We determine, through calculations with PBEsol in GPAW 26.7.0, the thickness of a film with (10-10) faces at which the ionisation energy of LiBr (wurtzite) equals 7.225 eV within 0.007 eV. Because the runs could be performed only at 3.6, 7.2, 10.7 and 14.3 Å, the search for the wanted value is restricted to these settings.

Starting at 10.7 Å, the calculation returns 7.085 eV. Since the value is too low and one point gives no direction, we try 14.3 Å next, which yields 7.074 eV. The previous step moved away from the target, so we turn to 3.6 Å, on the opposite side, which yields 7.220 eV. This lies within the tolerance, so the search ends here.